**Finding a crystal with a wanted minimum direct gap among crystals of two elements**

Using VASP with r2SCAN+D4, the minimum direct gap is calculated for one candidate at a time, to find which of 12 crystals of two elements has a value of 7.4 eV, within 0.2 eV. A separate method, PBE, was used to relax the crystal structures before these calculations were made. The table below lists the known mean atomic mass for each of the candidates.

```
candidate,structure,mean atomic mass (u)
CdTe,zinc blende,120.0
SiO2,P6_222,20.0
Cu2O,Pn-3m,47.7
MgTe,wurtzite,76.0
HgTe,P3_221,164.1
SiO2,C222_1,20.0
SiO2,rutile,20.0
SrH2,fluorite,29.9
CdSe,zinc blende,95.7
CO2,P4_12_12,14.7
CO2,rutile,14.7
CsAu,CsCl type,164.9
```

Earlier results for crystals of two elements show that those with a higher mean atomic mass mostly have a lower value of the minimum direct gap. This was used to guide the choice of candidates.

The search starts with SrH2, which gives 3.3 eV.

The result lies below the target, so CO2 (P4_12_12) is tried next, as its mean atomic mass is lower (14.7 u). It gives 7.5 eV.

This result is close enough to the target of 7.4 eV, so the search ends with this crystal after two runs.